# Biaxial strain in the (001) plane as a control parameter for the mean nearest-neighbour distance of Cd2HgS3 (I-4m2)

This section determines the biaxial strain in the (001) plane at which the mean nearest-neighbour distance of Cd2HgS3 (I-4m2) equals 2.5304 Å to within 0.0008 Å, using PBEsol calculations in SIESTA. Only the settings -2, -1, 0, +1 and +2 % are accessible to the calculations.

The search begins at +1 %, where the value is 2.5380 Å. The current value is too high. It is known that stretching a crystal usually moves its atoms apart. The search therefore moves to −1 %, which yields 2.5299 Å. The result is within the tolerance, so the search is complete after two runs.